At which strain along the line at right angles to a shortest lattice vector under uniaxial stress does the minimum direct gap of MoSe2 (single layer) reach 1.80 eV, within 0.01 eV? Calculations with HSE06@PBE in GPAW answer this. All calculations start from structures relaxed with PBE. Runs are possible only at -1.2, 0, +1.2 and +2.4 %.

At 0 %, the first calculation gives 1.91 eV.

The value is above the target. With one point the direction is unknown. A second run at +2.4 % gives 1.80 eV. This is within the tolerance of the target. The search ends with two runs in total.